**Which of the films with (010) faces has the ionisation energy we need**

This search covers 14 films with (010) faces and looks for an ionisation energy of 7.8 eV within 0.1 eV, using PBEsol as implemented in SIESTA for one candidate after another. We did not relax the structures again here. They come from an earlier relaxation with PBE.

The table below lists the band gap of each candidate, taken from earlier calculations.

```
candidate        crystal structure              film  band gap (eV)
Ge2TeS(010)                     Cm             4.0 Å           1.01
HfSiO4(010)                   Cmmm            13.1 Å           1.48
ZrHfO4(010)                     Pc            15.2 Å           3.35
Ca4TeCI2(010)                 C2/m            10.4 Å           0.72
Si2GeSnC2(010)                  Cm             3.5 Å           1.22
Zn4CdTeS4(010)                 R3m             8.0 Å           1.85
CaF2(010)                     Pnma             7.3 Å           6.98
SiGe(010)                     Imm2  17.8 Å, H-capped           0.84
Ge2BiSbTe5(010)                 Cm            12.3 Å           0.67
AlBN2(010)                      Cm             6.8 Å           1.89
MgSiP2(010)                 Pna2_1             8.1 Å           1.56
Si2N2O(010)                 Cmc2_1            11.1 Å           3.01
TiO2(010)                     Pbca             9.3 Å           2.59
Ta2O5(010)                    Pmmn            19.7 Å           0.87
```

Among films with (010) faces, a larger band gap mostly goes with a higher ionisation energy, according to earlier results. This tells us where to look first.

1. For HfSiO4(010), the first candidate, the ionisation energy is 7.2 eV.
2. Too low. The next candidate is AlBN2(010), with a larger band gap of 1.89 eV, and it gives 4.6 eV.
3. With AlBN2(010) we went further from the target instead of closer. The band gap clearly does not decide everything, but we continue. Since we fell short, we look for a larger band gap. CaF2(010), at 6.98 eV, gives 7.8 eV.

With 7.8 eV, CaF2(010) meets the target of 7.8 eV, so we stop here after three runs.